Electron affinity of single layers that contain chlorine: screening for a target value

One candidate at a time, PBEsol calculations in VASP 6.6.1 are used to find which of 11 single layers that contain chlorine reaches an electron affinity of 4.0 eV, to within 0.1 eV. For reference, the band gap of each candidate, known from previous calculations, is tabulated here.

```
candidate     band gap (eV)
YCl3                    5.1
CdBiS2Cl                1.3
CdNiCl4                 1.2
GeCl2                   2.5
AgCl                    1.9
In4Br3Cl                2.1
ScCl3                   3.9
CdNi2Cl6                1.1
TiCdBr3Cl3              1.6
Cd3SiPb2Cl18            1.5
LaCl3                   4.8
```

Earlier results for single layers that contain chlorine show that those with a larger band gap mostly have a smaller electron affinity. This trend, which holds for single layers that contain chlorine, was used to guide the choice.

Starting with AgCl, an electron affinity of 4.9 eV is obtained. The value exceeds the target. A larger band gap is chosen, that of ScCl3 (3.9 eV), giving 4.2 eV. By the linear estimate, the band gap should be about 4.5 eV. Nearest among the remaining crystals: LaCl3, 4.8 eV, giving 3.4 eV. Result after three runs: the interval from 3.9 eV to 4.8 eV is indicated for the band gap, but no candidate left untried lies inside it. The nearest value was 4.2 eV, found for ScCl3. The search is recorded as ending without a match.